**Tuning the mean nearest-neighbour distance of ZnCd3Se4 (I-42m) through the number of layers**

To find the number of layers at which ZnCd3Se4 (I-42m) attains a mean nearest-neighbour distance of 2.6226 Å, within 0.0003 Å, we performed a series of PBE+D3(BJ) calculations with the unnamed code. Since runs are possible only at 1, 2, 3 and 5 layers, the answer is restricted to these values.

We began at 3 layers, where the calculation yields 2.6219 Å. The value is below the target, but a single point cannot reveal which way to move, so a further calculation at 5 layers was performed. It gives 2.6212 Å. Since the change went the wrong way, the following run was placed on the opposite side, at 2 layers. It gives 2.6226 Å. The result is thus within the tolerance, and the search concluded after three runs in total.